Here is the question. At which shear strain between [1-100] and [11-20] does the mean nearest-neighbour distance of Ti2WMoS8 (P3m1) reach 2.413 Å, within 0.001 Å? We answer it with rev-vdW-DF2 calculations in VASP. Nothing between the listed points is computed. The available settings are 0, +1.2, +2.4 and +3.6 %.

The first run is at +3.6 %. It gives 2.409 Å. At the extreme setting used first, the computed value is too low. The remaining settings lie on a single side, and +2.4 % is taken next. It gives 2.413 Å. This meets the target 2.413 Å within the tolerance. No more runs are needed.